Search over pressure for the lattice parameter c of WMoSeS3 (P3m1)

The aim was a lattice parameter c of 12.08 Å for WMoSeS3 (P3m1), with a tolerance of 0.02 Å, reached by varying the pressure. All runs were done in Quantum ESPRESSO at the LDA level. Runs were available for 0, 1, 2 and 3 GPa, and only for these.

At 3 GPa, the starting point, the result was 11.86 Å. The value so far was too low. Because pressure usually shortens the lattice parameters, the next run used 2 GPa, which gave 11.96 Å. From the last two runs, a linear estimate placed the target near 0.8 GPa. Since 1 GPa was the closest available setting, it was used, giving 12.09 Å. The search ended here, since the result was within the tolerance.